### Which of the crystals of space group P3m1 meets a set maximum atomic spin moment

This search looked for a maximum atomic spin moment of 0.83 μB, within 0.04 μB, among 15 crystals of space group P3m1. The maximum atomic spin moment was computed candidate by candidate with PBE+D3(BJ) in GPAW.

Earlier calculations had already given the volume per atom for every candidate. These values are shown in the table.

| candidate | volume per atom (Å³) |
|---|---|
| Nb2VWS8 | 17.88 |
| Ti2VSe4S2 | 19.11 |
| Zr2VTe3Se3 | 24.52 |
| ReTeSe | 21.16 |
| NbReMo2S8 | 17.45 |
| Hf2VTe3Se3 | 24.79 |
| Ti3V2Se8S2 | 19.28 |
| Ti2ReWS8 | 17.71 |
| Nb3VTe4Se4 | 22.27 |
| ReWTeSe3 | 20.39 |
| TiSnSeS3 | 21.03 |
| V2TeSe3 | 20.02 |
| Ti2VTe3Se3 | 22.50 |
| TiReSe2S2 | 18.94 |
| ReW3Se2S6 | 17.80 |

The choice of candidates followed a trend seen in earlier results for crystals of space group P3m1: where the volume per atom was larger, the maximum atomic spin moment was mostly larger as well. Candidate 1, Ti2VSe4S2, gave a maximum atomic spin moment of 1.00 μB. Above target, so the search moved to a smaller volume per atom: Nb2VWS8 (17.88 Å³) gave 0.81 μB. The match was found here, after two runs.